Goal: find the pressure at which the lattice parameter a of Ge3Sn4C (P-43m) is 5.84 Å, give or take 0.01 Å. The calculations are done with PBE in VASP 6.6.1. The available settings are 0, 1.5, 3 and 4.5 GPa, and no others can be run.

We start at 0 GPa and get 5.93 Å.

Given that pressure usually shortens the lattice parameters, and with the last value too high, the search moves on to 3 GPa. That run gives 5.84 Å.

That lands within the tolerance, so we are done after two runs.